### Searching crystals of three elements for the desired Fermi velocity

This section follows a search through 11 crystals of three elements for a Fermi velocity of 3.38 ×10⁵ m/s, with a tolerance of 0.30 ×10⁵ m/s, where each candidate was calculated in turn with PW91 in Elk. Each structure entered these calculations after a prior relaxation with PBEsol. For every candidate, the table below gives the mean atomic mass, which was known beforehand.

| candidate | mean atomic mass (u) |
|---|---|
| AgPdSn2 (P-3m1) | 112.93 |
| GePb2C (P-4m2) | 124.76 |
| CuPdSn2 (P-3m1) | 101.85 |
| LaAlSi (P-6m2) | 64.66 |
| NbAuP2 (R-3m) | 87.96 |
| PdPtSn2 (P-3m1) | 134.73 |
| Cu2NF (P-4m2) | 40.02 |
| WMoN2 (P-3m1) | 76.95 |
| BaAlSi (P-6m2) | 64.13 |
| Cu2AsF (P-4m2) | 55.25 |
| MgAuSn (half-Heusler) | 113.33 |

Earlier results for crystals of three elements show that those with a higher mean atomic mass mostly have a higher Fermi velocity, and this guided the choice of candidates. Starting with WMoN2, the calculation yields 7.38 ×10⁵ m/s. The value is too high, which points to a crystal with a lower mean atomic mass, and Cu2NF, whose mean atomic mass is 40.02 u, yields 3.53 ×10⁵ m/s. The value is close enough to 3.38 ×10⁵ m/s to identify this crystal as the one sought, after two runs.